Locating the biaxial strain in the (001) plane at which NbNi3 (Pmmn) reached the desired volume per atom

The search concerned NbNi3 (Pmmn): at which biaxial strain in the (001) plane would its volume per atom be 12.10 Å³, within 0.02 Å³? It was carried out with PBE in VASP. No settings other than -3, -2, -1 and 0 % could be used for the runs.

The search began at 0 %, where the value came out at 12.37 Å³. Because stretching a crystal usually gives it more volume, and the value up to this point was too high, -1 % was taken as the next setting. It yielded 12.23 Å³. A linear estimate from the last two runs placed the target near -1.9 %. The run was made at the nearest available setting, -2 %, and gave 12.10 Å³. It fell within the tolerance, so the search stopped at this point.